I sought the pressure at which the minimum direct gap of Si2GeSnO8 (Immm) reaches 2.881 eV within 0.030 eV, using PBEsol calculations in VASP. Calculations can be carried out only at the following settings: 0, 3, 6, 9 and 12 GPa.

I began at 0 GPa and obtained 2.450 eV. My first run, at an end of the range of settings, fell short of the target. With every remaining setting on one side of it, I continued with 3 GPa and obtained 2.596 eV. From a linear estimate through the last two points, the target should lie at roughly 8.9 GPa. I chose 9 GPa as the nearest available setting, which gave 2.878 eV. With this value inside the tolerance, I stopped the search after three runs in total.